We want to find which of 14 crystals of space group I-42m has a volume per atom of 23.4 Å³, within 0.6 Å³. We calculate the volume per atom for one candidate at a time with PBEsol in VASP 6.6.1.

The following table gives the mean atomic mass for each candidate, which is known before the search.

```
candidate	mean atomic mass (u)
Au2HgSnSe4	128.64
TiAu4S4	107.11
Cu2HgSiSe4	83.96
BaHfGa2O6	55.13
GaAgHg2S4	88.38
Na3NbO8	24.16
CdAg2GeSe4	89.58
Ag3AsS4	65.85
SrMgHf2O6	56.49
LaGa2FeO6	43.02
LaSc2FeO6	38.07
Cu2HgGeS4	66.07
ZrTl2NiTe4	133.63
AlIn3Se4	85.92
```

Earlier results show a trend for crystals of space group I-42m. When their mean atomic mass is higher, their volume per atom is mostly larger as well, so I let this guide the choice.

We start with LaSc2FeO6, whose volume per atom comes out at 12.0 Å³. Since the last value is too low, the next candidate is GaAgHg2S4, with a higher mean atomic mass of 88.38 u. We obtain 23.2 Å³. This matches 23.4 Å³ within the tolerance, so the search ends here after two runs.